Target density for SiSn (I-4m2), varying the pressure

For SiSn (I-4m2), the pressure is varied until the density is 5.9 g/cm³ within 0.1 g/cm³. Each run is a PBE calculation in CP2K. Possible settings: 0, 1.5, 3 and 6 GPa only.

First run at 0 GPa gives 5.5 g/cm³. Current result too low, and pressure raises the density, so the search moves to 1.5 GPa. Result: 5.6 g/cm³. A linear estimate from the last two runs points to about 6.0 GPa. The closest available setting, 6 GPa, gives 5.9 g/cm³. Close enough to 5.9 g/cm³, and the search stops here.